**Worked exercise: screening crystals that contain lead for a given shear modulus**

Using PET-MAD-S 1.6+D3(BJ) in UPET 0.3.1, we calculated the shear modulus of one candidate at a time, looking among 8 crystals that contain lead for a value of 83.38 GPa within 3.00 GPa.

From earlier calculations, the formation energy was available for all candidates, as shown here.

\begin{tabular}{lr}
\hline
candidate & formation energy (eV/atom) \\
\hline
GePbC2 (P-4m2) & 1.0149 \\
Ru4Ge3Pb (R3) & -0.0360 \\
Mg5PbSe3S3 (Cm) & -1.3832 \\
Si4GePbN8 (F-43m) & -0.6041 \\
Si2GePb3C6 (P31m) & 0.9011 \\
TiPbCl6 (R3) & -1.7042 \\
CaPbF4 (R-3m) & -3.4324 \\
Cs2Pb2Br5Cl (I4/mmm) & -1.6787 \\
\hline
\end{tabular}

The choice was guided by earlier results for crystals that contain lead: among them, a higher formation energy mostly came with a higher shear modulus.

1. The first candidate was Mg5PbSe3S3, whose shear modulus came out as 11.28 GPa.
2. The last value fell short of the target, so Si2GePb3C6, with its higher formation energy of 0.9011 eV/atom, was calculated next, giving 83.50 GPa.

This crystal met the target within the tolerance, and the search ended after two runs.